For Mg2SiO4 (P-3m1), the biaxial strain in the (10-10) plane is sought at which the volume per atom equals 10.86 Å³ to within 0.04 Å³. The calculations employ PET-OMat-S+D3(BJ) and were run in UPET. Only the settings -3, -1.5, 0, +1.5 and +3 % are open to calculation in the present work.

The initial run was made at -1.5 % and produced 10.30 Å³.

It is established that stretching a crystal usually gives it more volume. Given that the value so far is too low, the next setting to examine is +1.5 %, and its result is 10.67 Å³.

A linear estimate from the last two results places the target at about +3.0 %. The run was made at +3 %, the closest setting available, and yielded 10.88 Å³.

This lies within the tolerance of the target, and the search is concluded after three runs.